Finding the shear strain between [110] and [001] that gives GaAs (zinc blende) a target mean nearest-neighbour distance

We search for the shear strain between [110] and [001] that sets the mean nearest-neighbour distance of GaAs (zinc blende) to 2.498 Å within 0.001 Å. Each run uses PBE in CP2K. Calculations are available only at 0, +0.75, +1.5 and +2.25 %.

We start at +2.25 %. This gives 2.484 Å.

At the edge of the available range, the first setting gives a value below the target. The search is thus restricted to one side. Setting +0.75 % is tried next and yields 2.493 Å.

A linear estimate places the target near -0.08 %. The closest available setting is 0 %. The run gives 2.498 Å.

This is within the tolerance, so no further run is needed.